Using PBEsol in SIESTA 5.4.2, we go through 10 crystals that contain calcium one at a time, looking for an effective electron mass of 0.51 mₑ within 0.01 mₑ.

Here is the band gap for each candidate, taken from earlier calculations.

```
candidate           structure  band gap (eV)
K2CaSiO4                I-42m            3.4
Ca2SnO4                I4/mmm            2.6
CsCaH3       cubic perovskite            2.9
KCaCO3F                 P-6m2            4.6
Ca2MgC3N6                C2/m            3.7
CaMg2CdI2N2              Cmm2            0.9
Ca2LaNbO6                Pmm2            2.3
Sr2CaO3                 P-3m1            3.2
CaMg2Bi2                P-3m1            0.5
SrCaZr2O6                Pmm2            3.3
```

For crystals that contain calcium, earlier results suggest a simple rule: a larger band gap mostly means a larger effective electron mass. We follow it here. The first candidate, Ca2MgC3N6, comes out at 0.63 mₑ. Since the result is above the target, we pick Ca2SnO4, with a smaller band gap of 2.6 eV. Result: 0.37 mₑ. Drawing a straight line through the two latest results, we expect the target near a band gap of 3.2 eV. We take Sr2CaO3 (3.2 eV) and get 0.50 mₑ. So this is the crystal we wanted, and the search ends here.